Which of 9 crystals of space group P3m1 has a volume per atom of 22.704 Å³, within 0.400 Å³? The candidates are calculated one by one with PBEsol in VASP 6.6.1. The known mean atomic masses of the candidates are listed in the table below.

```
candidate      mean atomic mass (u)
Sr4Al3GaSi4H4                    39
Ga2In2BiSbP2                     95
In4Au3Sn2                       143
ZnBeCd4Te4Se2                    99
MgZnTeSe                         74
Al2GaAs3                         58
TiCrAlC                          35
Zn2Hg2P2BrCl                     89
Ga8As7N                          69
```

Earlier results for crystals of space group P3m1 show that those with a higher mean atomic mass mostly have a larger volume per atom. This guides the choice of candidates.

The first crystal calculated is Sr4Al3GaSi4H4, with the result 18.338 Å³. This is too low, so a crystal with a higher mean atomic mass is taken next: MgZnTeSe, whose mean atomic mass is 74 u. It gives 27.268 Å³. A straight line through the last two results puts the target at a mean atomic mass of about 56 u. Al2GaAs3 comes nearest among those left, at 58 u. It gives 22.853 Å³. This crystal is therefore the one sought, and the search ends.